Let's find which of 12 crystals of four elements reaches a density of 4.187 g/cm³, within 0.100 g/cm³. The density of each candidate comes from MS2 in VASP, one at a time.

We start with the mean atomic mass, which is known for all of them.

| candidate | structure | mean atomic mass (u) |
|---|---|---|
| NaNdMgHg | F-43m | 98.03 |
| LaYH6O6 | P-6 | 23.56 |
| LaLuMgO4 | I4mm | 57.45 |
| KAs4IO6 | P6/mmm | 46.81 |
| HfMoCN | P4/mmm | 75.11 |
| NaLiNb2O6 | R3 | 31.17 |
| ScAl2In3N6 | P31m | 43.95 |
| Sr2ZrTiO6 | P4/mmm | 41.03 |
| Si5GeSnC5 | R3 | 32.65 |
| GaBPN | Pmn2_1 | 31.38 |
| BaCaZr2O6 | I-42m | 45.59 |
| CoNi2WSi8 | P2/m | 48.74 |

So for crystals of four elements, the earlier results suggest a rule: when the mean atomic mass is higher, the density is mostly higher too. We use that to pick candidates.

First we calculate GaBPN. The result is 4.510 g/cm³. The result is above the target, so we pick a crystal with a lower mean atomic mass, namely NaLiNb2O6 at 31.17 u, and get 4.479 g/cm³. We're over the target, so the next candidate should have a lower mean atomic mass. LaYH6O6 has 23.56 u, and it comes out at 4.209 g/cm³. So this crystal is the match, and the search ends after three runs.